## A chosen ionisation energy sought among films with (11-20) faces

For 8 films with (11-20) faces, the aim was to find one with an ionisation energy of 4.8 eV, within 0.1 eV. The ionisation energy was obtained one candidate at a time, with PBEsol in GPAW.

The table below gives the band gap for each candidate, as obtained in earlier calculations.

| candidate | crystal structure | film | band gap (eV) |
|---|---|---|---|
| SiSn3(11-20) | P3m1 | 4.4 Å, H-capped | 2.25 |
| Ba2PCl(11-20) | R-3m | 6.9 Å | 0.53 |
| Si5Sn(11-20) | P3m1 | 6.0 Å, H-capped | 1.38 |
| Zn2SeS(11-20) | P3m1 | 7.8 Å | 2.42 |
| CdTe(11-20) | wurtzite | 13.8 Å | 1.39 |
| CdSnP2(11-20) | P3m1 | 4.2 Å | 1.53 |
| TaSiC2(11-20) | R3m | 6.4 Å | 0.15 |
| ZnSnTeC(11-20) | R3m | 7.6 Å | 0.46 |

Earlier results for films with (11-20) faces show that those with a larger band gap mostly have a higher ionisation energy, and this was used to guide the choice of candidates. For SiSn3(11-20), the first candidate, the ionisation energy came out as 5.3 eV. Too high a result was obtained, and the next candidate, CdSnP2(11-20), was picked for its smaller band gap of 1.53 eV. Its result is 5.6 eV. The rule of thumb did not hold for CdSnP2(11-20): its result lies further from the target. So more than the band gap counts, and further candidates were calculated. To bring the result down, Ba2PCl(11-20) was taken next, as its band gap of 0.53 eV is smaller. It gave 2.9 eV. From a straight line through the last two results, a band gap of about 1.23 eV would be needed. Si5Sn(11-20), with 1.38 eV, is the closest of those left and gave 4.8 eV. The tolerance is met, so this is the crystal that was being looked for.